The aim is to find, among 12 crystals that contain sulfur, one with an effective electron mass of 0.12 mₑ within 0.02 mₑ. Candidates are calculated one at a time with LDA in CP2K. Structural relaxation had been carried out earlier with PBE+D3(BJ), not with the method of these calculations. For each candidate, previous calculations provide the minimum direct gap, as shown below.

| candidate | structure | minimum direct gap (eV) |
|---|---|---|
| MoS2 | R3m | 1.809 |
| GaInS2 | P6_3mc | 0.704 |
| ScHS2 | Cmc2_1 | 1.493 |
| Al4TeSe2S | P3m1 | 1.068 |
| Ga2In2TeS3 | Cm | 0.487 |
| GaInSeS | R3m | 0.496 |
| SbSI | Pnma | 1.514 |
| SiSn3S8 | C2/m | 1.074 |
| GaInSeS | Pm | 0.450 |
| In2SeS | P-3m1 | 0.308 |
| ZnGa2S4 | R-3m | 0.823 |
| Mo2TeS3 | Imm2 | 0.664 |

The choice is guided by earlier results for crystals that contain sulfur: in these, a larger minimum direct gap mostly accompanies a larger effective electron mass.

First, ZnGa2S4 is calculated, giving 0.17 mₑ. Since the result is too high, GaInS2 is chosen next for its smaller minimum direct gap of 0.704 eV. The result is 0.13 mₑ. This crystal fulfils the requirement. No further candidates are examined.